Search over biaxial strain in the (100) plane for a chosen density of HfTi3O8 (C2/m)

The aim was to find the biaxial strain in the (100) plane at which the density of HfTi3O8 (C2/m) reached 5.566 g/cm³, within 0.009 g/cm³. This was determined by calculations with PBEsol in VASP. The available settings were limited to 0, +1.5, +3 and +4.5 %, and no runs were made at other values.

At 0 %, the starting point, the result was 5.748 g/cm³. The result up to this point was too high. Because stretching a crystal usually lowers its density, the setting was changed to +3 %. This gave 5.626 g/cm³. From the last two runs, a linear estimate placed the target at roughly +4.5 %. The nearest setting available was +4.5 %, which gave 5.565 g/cm³. With this value inside the tolerance, the search was complete after three runs.